This section determines the shear strain between [010] and [100] at which Cu3Sn (Pmmn) has a mean nearest-neighbour distance of 2.6081 Å, within 0.0008 Å, using PET-OMat-S in UPET. Only the following settings are available for the runs: 0, +1.5, +3 and +4.5 %.

A first run at +1.5 % results in 2.6194 Å. Since the value is too high and the direction is not yet known, a second run follows at 0 %, giving 2.6231 Å. As the last step led away from the target, +3 % is tried next, giving 2.6159 Å. Moving further in the same direction, to +4.5 %, yields 2.6080 Å. With this, the search is complete after four runs.

For reference, the complete set of runs is tabulated here in chronological order.

| strain (%) | mean nearest-neighbour distance (Å) |
|---|---|
| 1.5 | 2.6194 |
| 0 | 2.6231 |
| 3 | 2.6159 |
| 4.5 | 2.6080 |